Locating a specified maximum zone-centre phonon frequency without LO shift among crystals that contain selenium

Which of 10 crystals that contain selenium has a maximum zone-centre phonon frequency without LO shift of 266.0 cm⁻¹ within 4.0 cm⁻¹? Candidates are calculated one at a time with PBE in Quantum ESPRESSO. Volume per atom for each candidate, from earlier calculations:

| candidate | volume per atom (Å³) |
|---|---|
| Sr2SeO (R-3m) | 23.630 |
| Na2Se (antifluorite) | 26.884 |
| Cd6Te5Se (P31m) | 35.276 |
| ZnCd3Se4 (P-43m) | 28.095 |
| Tl3AsSe3 (R3m) | 31.100 |
| Hg2SeS (P3m1) | 28.861 |
| Zn2SeS (P-4m2) | 21.786 |
| Ca2Zn2SeS3 (P3m1) | 26.253 |
| KNbSe3 (R3m) | 27.995 |
| GaInTl2Se4 (I-42m) | 28.700 |

For crystals that contain selenium, earlier results show that those with a larger volume per atom mostly have a lower maximum zone-centre phonon frequency without LO shift. The next candidate is chosen on this basis.

First run: Tl3AsSe3, giving 231.6 cm⁻¹. Since the value falls short of the target, GaInTl2Se4 is chosen next for its smaller volume per atom of 28.700 Å³. Result: 238.8 cm⁻¹. The last value is too low. Moving to a smaller volume per atom, the next candidate is Na2Se, with 26.884 Å³. It gives 169.8 cm⁻¹. The value for Na2Se is further from the target than before, which the rule of thumb does not predict. Other factors besides the volume per atom apply, and the search proceeds. Since the value falls short of the target, Zn2SeS is chosen next for its smaller volume per atom of 21.786 Å³. Result: 270.5 cm⁻¹. By a linear estimate from the last two results, the target lies at a volume per atom near 22.014 Å³. Sr2SeO, at 23.630 Å³, is the closest remaining candidate and gives 264.5 cm⁻¹. The target of 266.0 cm⁻¹ is met by this crystal, and the search stops here.